# Pressure as a means of setting the lattice parameter c of WMo (R-3m)

Calculations with PBEsol in Quantum ESPRESSO are used to locate the pressure at which the lattice parameter c of WMo (R-3m) reaches 12.486 Å to within 0.006 Å. Runs are limited to 0, 3, 6 and 12 GPa, and no intermediate settings are available.

Starting at 3 GPa, we obtain 12.460 Å. So far the value is too low. It is known that pressure usually shortens the lattice parameters. The search therefore moves to 0 GPa, which gives 12.490 Å. This lies within the tolerance, and the search is complete after two runs in total. An interpolation between the runs places the exact value of 12.486 Å at about 0.40 GPa.